Search over pressure for the wanted shortest interatomic distance of Ti3Al (P6_3/mmc)

For Ti3Al (P6_3/mmc), we are looking for the pressure that gives a shortest interatomic distance of 2.807 Å within 0.006 Å. Each run is a PBE calculation in the unnamed code. The available settings are -2, -1, 0, 1.8, 4.2, 9, 15, 18, 30, 45 and 60 GPa, and nothing in between can be run.

The first run, at 0 GPa, gives 2.824 Å. Our current value is too high, and pressure usually brings the atoms closer together. That tells us which side to search, so the next setting was 9 GPa, giving 2.756 Å. From the last two points, a straight line hits the target at roughly 2.2 GPa. The closest setting on offer is 1.8 GPa, with a result of 2.810 Å. With that inside the tolerance, we can stop. The search used three runs altogether.

The runs above are summed up in the table that follows, in the order we ran them.

| pressure (GPa) | shortest distance (Å) |
|---|---|
| 0 | 2.824 |
| 9 | 2.756 |
| 1.8 | 2.810 |